At which biaxial strain in the (100) plane does the maximum zone-centre phonon frequency without LO shift of MgZnSe2 (P-4m2) reach 287.49 cm⁻¹, within 1.00 cm⁻¹? PBE calculations in SIESTA 5.4.2 answer this. Only the settings -0.5, 0, +0.5 and +1 % can be computed.

A first calculation at 0 % returns 307.19 cm⁻¹. Above the target, and with one run the way to go is unclear. The run at -0.5 % gives 313.94 cm⁻¹. That moved away from the target, so the search turns to +0.5 % on the other side, which gives 291.44 cm⁻¹. That moved toward the target but fell short, so the search continues to +1 %, which gives 286.91 cm⁻¹. This meets the target: at +1 %, the value is 286.91 cm⁻¹, after four runs. By interpolation, the setting for exactly 287.49 cm⁻¹ is about +0.936 %.